## On the shear strain between [100] and [001] required for a prescribed band gap of Si9C (I-4)

The aim is to identify the shear strain between [100] and [001] for which Si9C (I-4) exhibits a band gap of 0.598 eV within 0.020 eV. The calculations employ rSCAN as implemented in VASP 6.6.1. The geometries used here were obtained from an earlier relaxation with r2SCAN. In the present work, only the settings 0, +1.5, +3 and +4.5 % were accessible to calculation.

We begin at 0 %, which gives 0.971 eV.

A result that is too high at the outermost setting leaves only one direction open. The subsequent run therefore used +1.5 %, for which the value was 0.914 eV.

The direction was right but the step too small. A run at +3 %, further along, gives 0.762 eV.

From a linear estimate through the last two points, the target is expected near +4.6 %. We therefore run at +4.5 %, the closest available setting, and obtain 0.591 eV.

The result agrees with the target of 0.598 eV within the tolerance, which concludes the search.